**Finding the share of S replaced by Se that gives NbCu3S4 (P-43m) a chosen static permittivity**

At what share of S replaced by Se does the static permittivity of NbCu3S4 (P-43m) come to 6.53, give or take 0.05? This search answers the question with PBE calculations run in VASP 6.6.1. Runs are available at 0, 25, 50, 75 and 100 % and at no other settings.

At 100 %, the starting point, the calculation yields 7.50. With the first run at a limit of the range and its value too high, the remaining choices all lie on one side. The run at 75 % yields 7.29. The last step did not go far enough, although its direction was right. A run further along, at 50 %, yields 7.07. The last step went the right way but not far enough, so the next run is at 25 %, further on. It gives 6.82. The result moved the right way but is still short of the target, so we go on to 0 %, which gives 6.56. With this result inside the tolerance, we stop after five runs.